# Searching among crystals that contain zinc for a given formation energy

Which of 14 crystals that contain zinc has a formation energy of -0.840 eV/atom, within 0.100 eV/atom? The formation energy is calculated with r2SCAN in VASP, one candidate at a time. Values of the mean nearest-neighbour distance from earlier calculations are given below for all candidates.

| candidate | mean nearest-neighbour distance (Å) |
|---|---|
| Zn5HgTe3S3 (P3m1) | 2.4690 |
| VZnAsO6 (Cm) | 1.7324 |
| Mg5ZnO6 (Cmmm) | 2.0945 |
| Zn4Be2Cd3Hg3S12 (Cm) | 2.3269 |
| ZnCu2Ge (Heusler) | 2.5903 |
| Ca3ZnO4 (R-3m) | 2.3187 |
| NaZnBO3 (C2/c) | 1.6815 |
| ZnSi2SnO6 (C2/c) | 1.7066 |
| CaZn3O4 (Cm) | 1.9987 |
| MgZn2CoF8 (P-1) | 1.9957 |
| Zn4Si3GeAs8 (C2) | 2.3679 |
| ZnSiAsP (P-4) | 2.3244 |
| Zn3HgS4 (P6_3mc) | 2.3638 |
| Ca3ZnF8 (Pm-3m) | 2.2613 |

Previous results for crystals that contain zinc relate the two properties. Those with a larger mean nearest-neighbour distance mostly have a higher formation energy, and this directs the choice. Starting with Zn5HgTe3S3, the result is -0.574 eV/atom. This is too high, so a crystal with a smaller mean nearest-neighbour distance is next: Zn4Si3GeAs8, with 2.3679 Å. It gives -0.219 eV/atom. The value for Zn4Si3GeAs8 went against the rule of thumb, away from the target. This shows that the mean nearest-neighbour distance does not account for everything. The search carries on. Since the value is too high, the search moves to a smaller mean nearest-neighbour distance. Ca3ZnF8, with 2.2613 Å, gives -3.784 eV/atom. By a linear estimate from the last two results, the target corresponds to a mean nearest-neighbour distance near 2.3493 Å. Zn3HgS4, with 2.3638 Å, is the closest remaining candidate and gives -0.772 eV/atom. This is the crystal sought. The search ends after four runs.